Selecting a crystal from crystals that contain tin by its mean nearest-neighbour distance

The task is to find, among 10 crystals that contain tin, a crystal with a mean nearest-neighbour distance of 2.2304 Å to within 0.0100 Å. Each candidate is calculated in turn with rigid-ion Morse in LAMMPS.

For each candidate, the mean atomic mass is already available, as shown in the following table.

```
candidate      structure  mean atomic mass (u)
Ba3SrSn2O8          Amm2                  61.8
ZrSi4GeSn2O16       Fmmm                  32.1
Ge3SnO8             Cmmm                  38.7
SiSn3O8            P-4m2                  42.7
MgZnSn2O6             Pm                  42.3
MgAl2SnO6            R32                  29.3
SiSn3O8             Cmmm                  42.7
Ba3Sn2O7          I4/mmm                  63.5
SrCaSn2O6           Imm2                  46.1
BaSrCaMgSn2O8       P3m1                  46.8
```

Among crystals that contain tin, a higher mean atomic mass has mostly gone with a larger mean nearest-neighbour distance in earlier results, which helped direct the search.

1. For the first candidate, ZrSi4GeSn2O16, the calculation gives 1.8653 Å.
2. With the result too low, the search moves to Ba3SrSn2O8, whose mean atomic mass of 61.8 u is higher, and obtains 2.2242 Å.

The search thus ends with this crystal as the one that was sought.